Search over the biaxial strain in the (0001) plane for a target strain normal to the plane of LiCoO2 (R-3m)

To locate the biaxial strain in the (0001) plane giving a strain normal to the plane of 1.0 % (within 0.1 %) for LiCoO2 (R-3m), a series of PBEsol calculations was run in VASP 6.6.1. The grid of settings comprised -1.5, -0.75, +0.75 and +1.5 % only.

The first run, at −0.75 %, gave 0.5 %. The result was too low. It is known that a crystal that is stretched in a plane usually gets thinner across it. The search therefore moved to −1.5 %, and this run gave 1.0 %. This agreed with the target of 1.0 % within the tolerance, and no more runs were needed after two runs.